One of 13 gallium-doped crystals that contain aluminium is to be found whose change in volume per atom is −0.25 %, to within 0.05 %. PBEsol calculations in the unnamed plane-wave code treat one candidate at a time. Table: distance to the site's neighbours for each candidate, from earlier calculations.

```json
[
  {"candidate": "AlCo2Si2", "crystal structure": "P-3m1", "defect": "Ga-doped, cell of 45 atoms", "mean distance to neighbours (Å)": 2.5817},
  {"candidate": "Mn3Al10", "crystal structure": "P6_3/mmc", "defect": "Ga-doped, cell of 26 atoms", "mean distance to neighbours (Å)": 2.8032},
  {"candidate": "AlAuAsBr", "crystal structure": "Cc", "defect": "Ga-doped, cell of 32 atoms", "mean distance to neighbours (Å)": 2.6554},
  {"candidate": "Al2NiRu", "crystal structure": "Heusler", "defect": "Ga-doped, cell of 32 atoms", "mean distance to neighbours (Å)": 2.5280},
  {"candidate": "AlSi2O6", "crystal structure": "C222", "defect": "Ga-doped, cell of 36 atoms", "mean distance to neighbours (Å)": 1.8119},
  {"candidate": "TiTaAl2", "crystal structure": "P4/mmm", "defect": "Ga-doped, cell of 32 atoms", "mean distance to neighbours (Å)": 2.8233},
  {"candidate": "Al3Cu2", "crystal structure": "P-3m1", "defect": "Ga-doped, cell of 30 atoms", "mean distance to neighbours (Å)": 2.4948},
  {"candidate": "Al2AsP", "crystal structure": "P3m1", "defect": "Ga-doped, cell of 48 atoms", "mean distance to neighbours (Å)": 2.4154},
  {"candidate": "AlBiO3", "crystal structure": "R3c", "defect": "Ga-doped, cell of 40 atoms", "mean distance to neighbours (Å)": 1.9803},
  {"candidate": "Al6Ge5", "crystal structure": "R-3c", "defect": "Ga-doped, cell of 66 atoms", "mean distance to neighbours (Å)": 2.5715},
  {"candidate": "Zn3Al2SnO8", "crystal structure": "Cm", "defect": "Ga-doped, cell of 28 atoms", "mean distance to neighbours (Å)": 1.9316},
  {"candidate": "Na7Al3O8", "crystal structure": "P-1", "defect": "Ga-doped, cell of 36 atoms", "mean distance to neighbours (Å)": 1.8625},
  {"candidate": "MgAl2O4", "crystal structure": "Cmcm", "defect": "Ga-doped, cell of 70 atoms", "mean distance to neighbours (Å)": 1.9857}
]
```

In earlier results for gallium-doped crystals that contain aluminium, distances to the site's neighbours and changes in volume per atom mostly move in opposite directions. A larger distance to the site's neighbours thus suggests a smaller change in volume per atom.

The first candidate is Ga-doped MgAl2O4. Its change in volume per atom comes out as 0.45 %. The result is above the target. A larger distance to the site's neighbours is needed, so Ga-doped AlCo2Si2 (2.5817 Å) comes next and gives 0.58 %. Here the rule of thumb fails: Ga-doped AlCo2Si2 moved the result away from the target. Distance to the site's neighbours is not the whole story. The search goes on. To lower the result, the next crystal has a larger distance to the site's neighbours: Ga-doped TiTaAl2, 2.8233 Å, giving −0.22 %. This matches the target of −0.25 %, so this crystal is the one sought. The search ends after three runs.